This section concerns the biaxial strain in the (110) plane needed for the minimum direct gap of Zn4Si3GeN8 (P-4) to reach 3.380 eV, within a tolerance of 0.010 eV. I ran r2SCAN calculations in VASP at successive settings. Calculations can be carried out only at the following settings: -0.8, 0, +0.8 and +1.6 %.

The first run, at 0 %, gave 3.455 eV.

The result is too high, but one point cannot show the direction of change, so I added a run at +0.8 %. This gave 3.380 eV. This is close enough to 3.380 eV to fall within the tolerance, so no further runs were needed.